## Search among crystals of space group Imm2 for a target effective electron mass

This search looks among 12 crystals of space group Imm2 for an effective electron mass of 0.829 mₑ, within 0.030 mₑ, calculating one candidate at a time with r2SCAN in VASP.

Earlier calculations give the minimum direct gap for each candidate, as listed below.

| candidate | minimum direct gap (eV) |
|---|---|
| Ta3N5 | 1.773 |
| AlGa2SbAs2 | 0.844 |
| Mg5Hg2Te6Se | 1.645 |
| Si2SnCO8 | 3.198 |
| MgCdHgTe3 | 1.009 |
| Li2GeSe3 | 1.003 |
| YGaInN3 | 1.166 |
| MgZnHgTe3 | 1.114 |
| Ga2InAs2P | 0.945 |
| Cd3Te2Se | 0.982 |
| Si3Sn2O10 | 3.928 |
| Al3SbAs2 | 1.369 |

In earlier results for crystals of space group Imm2, crystals with a larger minimum direct gap mostly show a larger effective electron mass, and the candidates are chosen accordingly.

First, Cd3Te2Se is calculated, giving 0.089 mₑ.

Since the result is too low, Si2SnCO8 is chosen for its larger minimum direct gap (3.198 eV). It gives 0.376 mₑ.

Too low. Next comes Si3Sn2O10, whose minimum direct gap is larger at 3.928 eV, and it gives 0.836 mₑ.

This is within the tolerance of the target, so this crystal is the one sought.